Calculations with HISS in the unnamed code are used to find, among 16 crystals that contain indium, a crystal whose band gap equals 1.326 eV to within 0.100 eV. Only one candidate is calculated at a time. For each candidate, the mean nearest-neighbour distance has been obtained in earlier calculations. These values are collected in the table below.

| candidate | mean nearest-neighbour distance (Å) |
|---|---|
| Y2Sc2InN5 (C2/m) | 2.263 |
| In2Co (Fddd) | 2.615 |
| AlIn3N4 (P-43m) | 1.996 |
| Al3InP4 (Pmm2) | 2.380 |
| ZnInCuSe3 (Cm) | 2.458 |
| InSb (R-3m) | 3.022 |
| ZnInPTe (R3m) | 2.469 |
| Al3InN4 (Pmm2) | 1.909 |
| InNi4Sn2Sb (I4/mmm) | 2.547 |
| In2Au (antifluorite) | 2.836 |
| In2Pd (antifluorite) | 2.762 |
| In2BiSb (P-4m2) | 2.845 |
| ZnInAsTe (R3m) | 2.537 |
| AgInTe2 (I-42d) | 2.795 |
| In2Cu (I4/mcm) | 2.771 |
| AlInAu2O4 (R-3m) | 2.038 |

The choice of the next candidate was guided by earlier results for crystals that contain indium, according to which the band gap mostly falls as the mean nearest-neighbour distance rises.

1. For ZnInPTe, the first candidate, the band gap is calculated to be 1.688 eV.
2. A crystal with a larger mean nearest-neighbour distance is required because the result lies above the target. ZnInAsTe, with a mean nearest-neighbour distance of 2.537 Å, is calculated next and gives 1.335 eV.

As this value lies within the tolerance of the target, the search among the crystals was concluded with this candidate.